### Mean nearest-neighbour distance of CsPbBr3 (cubic perovskite) as a function of shear strain between [110] and [001]

This search varies the shear strain between [110] and [001] for CsPbBr3 (cubic perovskite). The target is a mean nearest-neighbour distance of 3.2010 Å, give or take 0.0008 Å. The calculations use PBE+D3 in CP2K. Calculations can be done for 0, +1.8, +3.6 and +5.4 % and for no other setting.

The search begins with a run at 0 %, which gives 3.2114 Å.

The first run sat at the edge of the available settings. Its value came out too high. All remaining candidates lie on one side, and +1.8 % is next. It yields 3.2061 Å.

Drawing a straight line through the last two results gives about +3.5 %. The nearest setting we can use is +3.6 %. There the value is 3.2010 Å.

This is within the tolerance of the target, 3.2010 Å. The search ends here, after three runs.